For PtRh (R-3m), the mean nearest-neighbour distance depends on the shear strain between [0001] and [11-20]. This search finds the shear strain between [0001] and [11-20] that gives a mean nearest-neighbour distance of 2.7522 Å, within 0.0020 Å. The calculations are done with PET-OMat-S in UPET 0.3.1. Only the settings 0, +1.12, +2.25 and +3.38 % are available for runs.

A first calculation is made at +3.38 %. It returns 2.7129 Å. An extreme setting was used first. Its result is too low. This leaves the settings on one side only. The workflow selects +1.12 % from them and obtains 2.7383 Å. A linear estimate from the last two runs puts the target near -0.1 %. The closest setting that can be used is 0 %. It gives 2.7509 Å. The result 2.7509 Å at 0 % meets the target. In total, three runs were made.

The table below lists all runs described above, in the order in which they were made.

| strain (%) | mean nearest-neighbour distance (Å) |
|---|---|
| 3.38 | 2.7129 |
| 1.12 | 2.7383 |
| 0 | 2.7509 |